Calculations with r2SCAN in the unnamed code determine the pressure at which the lattice parameter a of HfTi3Nb2N6 (P3m1) comes to 3.0435 Å, within 0.0010 Å. Runs are available only at 0, 2, 4 and 6 GPa.

The first run, at 0 GPa, gives 3.0646 Å.

So far the value was too high. The next setting, 2 GPa, lies on the side indicated by the fact that pressure usually shortens the lattice parameters. Its result was 3.0570 Å.

A linear estimate from the last two results puts the target near 5.6 GPa. The closest setting is 6 GPa, which gives 3.0436 Å.

This lies within the tolerance of the target, so the search ends.

Below, each run appears in the order in which it was made.

```
pressure (GPa)	a (Å)
0	3.0646
2	3.0570
6	3.0436
```